Finding the share of Nd replaced by La that gives Nd2Zr2O7 (Fd-3m) a target formation energy

This search looks for the share of Nd replaced by La at which Nd2Zr2O7 (Fd-3m) reaches a formation energy of -3.62 eV/atom, within 0.01 eV/atom. I ran the calculations with PBEsol in VASP. In this setup, runs are possible only at 0, 25, 50, 75 and 100 %.

Starting point: 50 %, result -3.58 eV/atom. The value is above the target. To find the direction, I tried 25 %, which gave -3.56 eV/atom. From a straight line through the last two runs I expected the target near 100 %. The run at 100 %, the nearest setting, gave -3.62 eV/atom. The result lies within the tolerance of the target, so no further runs are needed.